### Matching a wanted electron affinity for BN (single layer) by adjusting the share of B replaced by Al

For BN (single layer), which share of B replaced by Al brings the electron affinity to 1.690 eV, within 0.070 eV? Each trial is an rSCAN calculation in GPAW. The geometries come from an earlier relaxation with LDA, not from the method used for the values. The available settings are 0, 25, 50, 75 and 100 %. There are no runs at any other setting.

We start at 100 %. That gives 2.187 eV. Too high at an extreme setting means the search can only move one way. The next run uses 50 % and returns 1.733 eV. This lies within the tolerance of the target, and the search is done.